We look for a crystal among 9 chlorine-doped crystals whose substitution energy is 4.858 eV, to within 0.200 eV. Each candidate is calculated in turn, using PBEsol in the unnamed code.

The table below gives the distance to the site's neighbours of each candidate, taken from earlier calculations.

```
candidate   crystal structure                                                             defect  mean distance to neighbours (Å)
GeSnO4                   P2/c                                         Cl-doped, cell of 24 atoms                             2.37
ZrTiSe4                     –                                  Cl-doped, sheet, cell of 36 atoms                             2.63
HfCu2Se3                 C2/m                                         Cl-doped, cell of 24 atoms                             2.81
ThO2                   I4/mmm  Cl-doped, −2% biaxial strain in the (001) plane, cell of 24 atoms                             2.56
Mg2ZnCd2S5               Imm2                                         Cl-doped, cell of 30 atoms                             2.67
Ti4TeSe3S4                  –                                  Cl-doped, sheet, cell of 36 atoms                             2.53
BaSrTa2O6              P4/mmm                                         Cl-doped, cell of 40 atoms                             2.33
K6Si2O7                P2_1/c                                         Cl-doped, cell of 30 atoms                             2.35
Sr2ZrHfO6                I4/m                                         Cl-doped, cell of 40 atoms                             2.43
```

For chlorine-doped crystals, earlier results link the distance to the site's neighbours and the substitution energy. Where the distance to the site's neighbours is larger, the substitution energy is mostly lower. This guides the selection. The search begins with Cl-doped GeSnO4, which gives a substitution energy of 4.247 eV. Too low, so we move to a smaller distance to the site's neighbours. The candidate is Cl-doped BaSrTa2O6, at 2.33 Å. The calculation yields 4.989 eV. The tolerance is met by this crystal. The search took two runs in total.